So we have 14 films with (010) faces that contain phosphorus to pick from. Target ionisation energy: 5.11 eV, tolerance 0.04 eV. Calculations are PBEsol in VASP 6.6.1, one crystal at a time.

First, the mean nearest-neighbour distance of each candidate. These come from earlier calculations.

| candidate | crystal structure | film | mean nearest-neighbour distance (Å) |
|---|---|---|---|
| Al3SbAsP(010) | Cm | 4.1 Å | 2.38 |
| B4PN3(010) | Cm | 6.5 Å | 1.52 |
| Al3Ga3Sb2As3P(010) | Cm | 6.1 Å | 2.46 |
| In4SbAsP2(010) | Cm | 8.6 Å | 2.58 |
| Ga3AsPN(010) | Cm | 3.7 Å | 2.02 |
| BaPCl(010) | Cc | 4.7 Å | 2.52 |
| AlB3As2P2(010) | Cm | 3.4 Å | 1.96 |
| AlB3P2N2(010) | Cm | 4.6 Å | 1.65 |
| Ga2In2As3P(010) | Cm | 6.2 Å | 2.46 |
| AlGa2As2P(010) | Cm | 7.9 Å | 2.37 |
| Ga6As5P(010) | Cm | 6.0 Å | 2.41 |
| Sb4AsPS4(010) | Cm | 5.9 Å | 2.39 |
| AlGaAsP(010) | Pmc2_1 | 13.6 Å | 2.38 |
| In3SbAsP(010) | Imm2 | 10.9 Å | 2.62 |

For films with (010) faces that contain phosphorus, a larger mean nearest-neighbour distance mostly goes with a lower ionisation energy. That is what earlier results show. So it guides our choice. We start with BaPCl(010). Its ionisation energy comes out at 3.74 eV. The value is too low, so we move to a smaller mean nearest-neighbour distance. We take B4PN3(010) (1.52 Å) and get 5.09 eV. That matches 5.11 eV. This is the one. It took two runs.